**Finding the pressure that gives Sb4Te3Se3 (C2/m) a chosen volume per atom**

In this search, the setting that changes is the pressure, and the goal is a volume per atom of 28.2 Å³ for Sb4Te3Se3 (C2/m), within 0.2 Å³. All runs use MACE-MPA-0+D3(BJ) in MACE 0.3.16. Only the following settings can be computed: 0, 1.5, 3 and 6 GPa.

A first calculation at 0 GPa yields 29.3 Å³. The value so far is too high. Since pressure lowers the volume per atom, the next setting to try is 1.5 GPa, on the side this points to. It gives 28.1 Å³. With this, the target of 28.2 Å³ is met within the tolerance, and no further runs are needed.